This report tracks a search: we vary the share of Al replaced by Ga for Al2O3 (R3m) until its mean nearest-neighbour distance reaches 1.8978 Å within 0.0040 Å, calculating with PBEsol in Quantum ESPRESSO. We restrict the search to 0, 25, 50, 75 and 100 %, since the setup allows runs at these settings only.

We begin with a run at 75 %, which gives 1.9161 Å. This is too high, and one run does not show which way to go, so we make a second run at 50 %. It gives 1.8961 Å. This is within the tolerance, so the search ends.